Here, 13 films with (010) faces are candidates, and the task is to find one whose ionisation energy is 4.904 eV, within 0.100 eV. Ionisation energy is calculated for each in turn with HSE06 in VASP 6.6.1. The crystal structures had been relaxed with LDA before these calculations.

Values of the band gap from earlier calculations are collected below for all candidates.

\begin{tabular}{lrrr}
\hline
candidate & crystal structure & film & band gap (eV) \\
\hline
AlIn2As2P(010) & Cm & 4.1 Å & 2.41 \\
In3As2P(010) & Imm2 & 12.7 Å & 1.59 \\
ScInCu2O4(010) & C2/m & 8.1 Å & 1.94 \\
SiSe2O6(010) & P2\_1/c & 6.5 Å & 3.80 \\
NbAlO4(010) & Cmmm & 9.7 Å & 2.89 \\
Bi3SbTe5Se(010) & Cm & 8.6 Å & 0.78 \\
Sb4Te3S3(010) & C2/m & 8.1 Å & 1.32 \\
TiO2(010) & Pnma & 3.7 Å & 5.19 \\
Os2P2NCl(010) & Pc & 5.6 Å & 0.76 \\
Ge5Te4S(010) & Cm & 4.1 Å & 0.90 \\
BaZn2As2(010) & Pnma & 8.4 Å & 1.47 \\
KNO3(010) & Pnma & 10.6 Å & 4.48 \\
BiSeI(010) & Pnma & 4.2 Å & 2.62 \\
\hline
\end{tabular}

For films with (010) faces, earlier results indicate that the ionisation energy is mostly higher where the band gap is larger, which informs the choice of candidate.

For the first candidate, BaZn2As2(010), the result is 4.008 eV.

AlIn2As2P(010) follows, as its band gap of 2.41 eV is larger and the last result was too low. The result is 5.788 eV.

A straight line through the last two results puts the target at a band gap of about 1.94 eV. Of those left, ScInCu2O4(010) comes nearest (1.94 eV), and it gives 4.947 eV.

That value lies within the tolerance, and the search among crystals ends here after three runs.